Finding the biaxial strain in the (001) plane that gives Al2Cu (I4/mcm) a target density

The question is which biaxial strain in the (001) plane brings the density of Al2Cu (I4/mcm) to 4.258 g/cm³ within 0.008 g/cm³. I calculate this with EAM in LAMMPS. I could only run the calculations at 0, +1, +2 and +3 %.

The first run, at 0 %, gives 4.419 g/cm³. Because stretching a crystal usually lowers its density and the current value is too high, the next setting to try is +1 %. It gives 4.365 g/cm³. Drawing a straight line through the last two results, I expect the target at about +3.0 %. At +3 %, the nearest setting, I get 4.257 g/cm³. This result is within the tolerance, which ends the search after three runs.

The table below lists all runs described above, in the order I made them.

| strain (%) | density (g/cm³) |
|---|---|
| 0 | 4.419 |
| 1 | 4.365 |
| 3 | 4.257 |